Screening crystals with the rock-salt structure for a specified volume per atom

The question was which of 10 crystals with the rock-salt structure has a volume per atom of 16.0 Å³, within 0.5 Å³. The volume per atom was calculated with MS2 in GPAW 26.7.0, for one candidate at a time. The candidates are listed below together with their mean atomic mass, known from before.

```
candidate  mean atomic mass (u)
AgI                       117.4
PbSe                      143.1
CaO                        28.0
LaS                        85.5
AlAs                       51.0
SnSe                       98.8
GeSe                       75.8
ScSb                       83.4
SrSe                       83.3
YP                         59.9
```

Earlier results for crystals with the rock-salt structure show that those with a higher mean atomic mass mostly have a larger volume per atom, and this was used to guide the choice of candidates.

The search was started with YP, which gave 22.8 Å³. The result exceeded the target, and CaO, whose mean atomic mass was 28.0 u, was chosen for its lower mean atomic mass. It gave 13.9 Å³. Too low a result was obtained, and the next candidate, AlAs, was picked for its higher mean atomic mass of 51.0 u. Its result is 18.0 Å³. No crystal meeting the criteria was identified in three runs. A mean atomic mass in the range 28.0 u to 51.0 u is indicated by the results and by the rule used for the search, but no candidate that has not yet been tried lies in that range. The best result, 18.0 Å³, was obtained for AlAs.